At which strain along [100] under uniaxial stress does the volume per atom of SnO2 (Pbcn) reach 11.778 Å³, within 0.005 Å³? Calculations with rigid-ion Morse in LAMMPS 22 Jul 2025 answer this. The choice is limited to -2.25, -1.5, -0.75 and 0 %, since runs are possible only there.

A first run at -2.25 % yields 11.767 Å³. So far the result is too low, and stretching a crystal usually gives it more volume. The search therefore continues with -1.5 %, giving 11.794 Å³. No setting meets the target of 11.778 Å³. It lies between the results for -2.25 % and -1.5 %, and the closer of these is -2.25 % with 11.767 Å³. Linear interpolation places the target near -1.94 %.